Picking one of the crystals of space group P3m1 that contain carbon by its mean nearest-neighbour distance

The target was a mean nearest-neighbour distance of 2.16 Å, within 0.02 Å, and the candidates were 13 crystals of space group P3m1 that contain carbon. I calculated them one at a time with PBE in GPAW 26.7.0. Each candidate's mean atomic mass was known in advance and is given here.

| candidate | mean atomic mass (u) |
|---|---|
| TaMoCN | 76 |
| ZrTaAlC | 78 |
| Ge3Sn2Pb4C3 | 110 |
| Ta2W3CN4 | 98 |
| BaCd2SeC | 91 |
| MoSiC2 | 37 |
| Ta2Nb4C3N3 | 68 |
| Si3GeC2 | 30 |
| HfW2Mo3C6 | 76 |
| Zr3Hf3Al6C10 | 50 |
| Ta3W3C4 | 114 |
| HfSi2Ge2C | 65 |
| ZrHf2TiC2N2 | 69 |

Earlier results for crystals of space group P3m1 that contain carbon showed that those with a higher mean atomic mass mostly had a larger mean nearest-neighbour distance, so I used that to guide the choice.

First I calculated Ta2Nb4C3N3. Its mean nearest-neighbour distance was 2.20 Å. Too high, so I moved to a lower mean atomic mass and tried HfSi2Ge2C, whose mean atomic mass is 65 u. The result was 2.23 Å. The step to HfSi2Ge2C led away from the target, against expectation, so the mean atomic mass did not tell the whole story. The search continued. Since the value was too high, I went for Zr3Hf3Al6C10, with a lower mean atomic mass of 50 u. It came out at 2.15 Å. Since that was close enough to 2.16 Å, this crystal was the one sought.